Searching among crystals that contain germanium for a given band gap

We search 15 crystals that contain germanium for a band gap of 0.60 eV, allowing a deviation of 0.10 eV. The calculations, one candidate at a time, use PBE+D3 in SIESTA. For each candidate we already know the mean atomic mass, as listed below.

| candidate | structure | mean atomic mass (u) |
|---|---|---|
| SiGe2SnO8 | P2 | 35.00 |
| GeO2 | P3_221 | 34.88 |
| MgGeN2 | Pna2_1 | 31.24 |
| GeSe2 | Ibam | 76.86 |
| Si3GeAs4O2 | P1 | 48.86 |
| SiGeAs2O | P2_1 | 53.31 |
| GeO2 | P4_2/mnm | 34.88 |
| SiGe5Sn2 | Fmm2 | 78.58 |
| Ge3SnO8 | P2 | 38.72 |
| Mg2SiGeN4 | Pc | 25.67 |
| Li2CdGeO4 | C222_1 | 32.86 |
| SiGe5Sn2 | Ama2 | 78.58 |
| Zn2SiGeN4 | Pc | 35.94 |
| Si2GeSnO8 | Pmmm | 31.29 |
| Ge3Sn3N8 | R3 | 49.01 |

Among crystals that contain germanium, earlier results show that the band gap is mostly smaller when the mean atomic mass is higher, which gives us a sensible order in which to test the candidates.

1. We start with GeO2 (P3_221), whose band gap comes out as 2.90 eV.
2. Too high. A crystal with a higher mean atomic mass should bring us closer, so we try GeSe2 with 76.86 u, which gives 0.48 eV.
3. Since we are below the target, the next candidate should have a lower mean atomic mass. We choose SiGeAs2O, whose mean atomic mass is 53.31 u, and get 0.60 eV.

This crystal is therefore the one we were looking for, and the search ends here.